This part looks for the strain along [110] under uniaxial stress that gives RhSn (P2_13) a transverse strain of -0.31 %, within 0.03 %. All runs use LDA in VASP. The settings we can compute are limited to -1, -0.5, +0.5 and +1 %.

The starting point is +0.5 %, with a result of -0.17 %.

With the value too high at this point, the physics helps: a crystal that is stretched in one direction usually shrinks across it. Following that, the next setting is +1 %, which gave -0.33 %. That falls within the tolerance, which finishes the search after two runs.